## Finding the strain along [100] under uniaxial stress at which Si2SnO6 (C2) reaches a set minimum optical phonon frequency

The task is to find the strain along [100] under uniaxial stress at which Si2SnO6 (C2) has a minimum optical phonon frequency of 111.84 cm⁻¹, within 2.00 cm⁻¹. The runs use rigid-ion Morse in LAMMPS. Results can be obtained for -3, -1.5, 0, +1.5 and +3 %, and for no other settings.

At 0 %, the first run gives 101.16 cm⁻¹.

Since the value is too low and a single run gives no direction, a second run follows at −3 %, with 122.62 cm⁻¹.

A straight line through the last two runs reaches the target at about −1.5 %. The nearest available setting is −1.5 %, which gives 112.85 cm⁻¹.

That result is close enough to the target of 111.84 cm⁻¹, and the search stops after three runs.